**Adjustment of biaxial strain in the (001) plane to reach the required in-plane stress of AlP (zinc blende)**

The task is to determine the biaxial strain in the (001) plane that brings the in-plane stress of AlP (zinc blende) to -1.49 GPa within 0.10 GPa. All runs use r2SCAN in VASP. The accessible settings are limited to -1, -0.5, +0.5 and +1 %.

At -0.5 %, the first result is -0.71 GPa.

Status: too high. Because more stretching needs more tensile stress, the search moves to -1 %, which yields -1.44 GPa.

The result meets the target of -1.49 GPa within tolerance. The search ends after two runs.